Goal: find the biaxial strain in the (10-10) plane at which ScInN2 (R-3m) has a band gap of 1.62 eV, within 0.01 eV. We use PBEsol calculations in VASP 6.6.1. Values are available at 0, +1, +2 and +3 %. Other settings have no entries.

We start at +3 %. This gives 1.53 eV.

At the end setting of the first run, the value was too low. So the search can only move one way. +1 % comes next, with a result of 1.72 eV.

The last two runs give a linear estimate of about +2.1 %. The next run is at +2 %, the nearest available setting. It gives 1.62 eV.

The result is within the tolerance, so no further run is needed.